The question is which of 15 crystals that contain nitrogen has a longitudinal speed of sound of 5.989 km/s, within 0.100 km/s. I calculated the longitudinal speed of sound one candidate at a time with SevenNet-l3i5+D3(BJ) in SevenNet. The table below lists the volume per atom of every candidate, as known from earlier calculations.

| candidate | volume per atom (Å³) |
|---|---|
| Sc3AlInN5 (Cm) | 11.0 |
| YSc2In3N6 (C2/m) | 12.6 |
| HfSi5N8 (R-3m) | 9.1 |
| Si4GeSnN8 (Pm) | 11.7 |
| Sc8AlGaN10 (R-3m) | 10.7 |
| Mg2SiGeN4 (Pc) | 11.2 |
| GaIn4BN6 (P3) | 13.0 |
| LiCdN (P2_1/c) | 13.4 |
| YSc4N5 (R-3m) | 11.8 |
| Ge3Sn3N8 (Imm2) | 11.8 |
| HfSi4GeN8 (Pm) | 11.8 |
| GaIn3N4 (P-43m) | 14.6 |
| Ti2N2O (Cmc2_1) | 16.3 |
| GaInN2 (P3m1) | 13.6 |
| ScGaIn4N6 (P3) | 14.7 |

Among crystals that contain nitrogen, a larger volume per atom has mostly gone with a lower longitudinal speed of sound in earlier results. I relied on that when picking candidates.

First I calculated Ti2N2O and got 5.692 km/s. The value is too low, so ScGaIn4N6 is tried next for its smaller volume per atom of 14.7 Å³. It gives 5.729 km/s. To bring the value up, GaIn3N4 is chosen for its smaller volume per atom (14.6 Å³). Result: 5.693 km/s. That result for GaIn3N4 goes against the trend, so the volume per atom alone doesn't decide it. I continued from this point. To bring the value up, GaInN2 is chosen for its smaller volume per atom (13.6 Å³). Result: 5.961 km/s. That matches 5.989 km/s, so this is the crystal I was after, found in four runs.